Search over biaxial strain in the (001) plane for the volume per atom of ZnGaInTe4 (I-4)

The aim is the biaxial strain in the (001) plane at which ZnGaInTe4 (I-4) has a volume per atom of 31.75 Å³, within 0.10 Å³. Runs with PBEsol in VASP are used to find it. The available settings are limited to -3, -1.5, +1.5 and +3 %.

Starting at +3 % gives a value of 32.57 Å³.

So far the value was too high. The next setting, +1.5 %, lies on the side indicated by the fact that stretching a crystal usually gives it more volume. Its result was 31.80 Å³. The value is close enough to the target, so no further run is needed. The search took two runs.